At what biaxial strain in the (001) plane does the mean nearest-neighbour distance of AlIn6Sb3As4 (Imm2) reach 2.6810 Å, to within 0.0008 Å? This is answered with a series of SevenNet-l3i5+D3(BJ) calculations in SevenNet. Calculations can be carried out only at -1, -0.5, 0, +0.5 and +1 %, so any answer is restricted to these settings.

The search begins with a run at 0 %. The result is 2.6734 Å. Because stretching a crystal usually moves its atoms apart and the current value is too low, the workflow selects +1 % as the next setting. It returns 2.6811 Å. This lies within the tolerance, so the search ends.